# Locating the pressure at which RbBr (rock salt) reaches a target density

Calculations with revTPSS in VASP determine the pressure at which RbBr (rock salt) has a density of 3.608 g/cm³, to within 0.040 g/cm³. Runs are available only at 0, 1, 2, 3 and 4 GPa.

The first run, at 0 GPa, gives 3.194 g/cm³. The value is too low. Since pressure raises the density, the next setting is 1 GPa, which gives 3.433 g/cm³. From a straight line through the two latest results, the target is expected near 1.7 GPa. At 2 GPa, the nearest setting available, the result is 3.621 g/cm³. The result lies within tolerance. Total: three runs.

The following table lists each of the runs above in the order in which they were carried out.

```json
[
  {"pressure (GPa)": 0, "density (g/cm³)": 3.194},
  {"pressure (GPa)": 1, "density (g/cm³)": 3.433},
  {"pressure (GPa)": 2, "density (g/cm³)": 3.621}
]
```